Selecting one of the crystals that contain aluminium by its volume per atom

Which of 11 crystals that contain aluminium has a volume per atom of 11.2 Å³, within 0.4 Å³? We calculate the volume per atom with revPBE in Quantum ESPRESSO, one candidate at a time. Known in advance: the mean atomic mass of each candidate. Here it is:

| candidate | structure | mean atomic mass (u) |
|---|---|---|
| ScAl2GaN4 | P-42m | 28.08 |
| GaAlN2 | P3m1 | 31.18 |
| Al2GaInO6 | R3 | 33.45 |
| Li2AlPd | F-43m | 36.82 |
| NbAlB4 | Pmmm | 27.19 |
| GaAlP2 | P3m1 | 39.66 |
| Al5InN6 | R32 | 27.81 |
| GaAlP2 | P-4m2 | 39.66 |
| LuMn4Al8 | I4/mmm | 46.97 |
| AlGa2InP4 | P-42m | 50.64 |
| TaAl | P4/mmm | 103.97 |

For crystals that contain aluminium, a higher mean atomic mass mostly means a larger volume per atom. We use this to choose the next candidate.

1. First candidate: GaAlP2 (P-4m2). Result: 21.2 Å³.
2. Above the target. Next candidate: NbAlB4, with a lower mean atomic mass of 27.19 u. Result: 8.9 Å³.
3. A straight line through the last two results reaches the target at a mean atomic mass near 29.52 u. The closest candidate still left is ScAl2GaN4 (28.08 u), which gives 12.0 Å³.
4. The result is above the target. Next: a crystal with a lower mean atomic mass, namely Al5InN6 (27.81 u). Result: 11.0 Å³.

The result is within the tolerance of the target. We have found the crystal.